The question is which strain along [001] under uniaxial stress brings the transverse strain of CdTe (zinc blende) to 1.2 %, within 0.1 %. It is answered with PET-OMat-S in UPET 0.3.1. The data set covers -3, -1.5, +1.5 and +3 % and no other settings.

The search begins at +3 %, with a result of -1.2 %.

The current value is too low. The next setting is +1.5 %, because a crystal that is stretched in one direction usually shrinks across it. The result is -0.6 %.

By a straight line through the last two points, the target lies at about -3.0 %. Nearest setting: -3 %. Result: 1.2 %.

This is within the tolerance. The search ends here.

The runs are listed here in the order they were made.

| strain (%) | transverse strain (%) |
|---|---|
| 3 | -1.2 |
| 1.5 | -0.6 |
| -3 | 1.2 |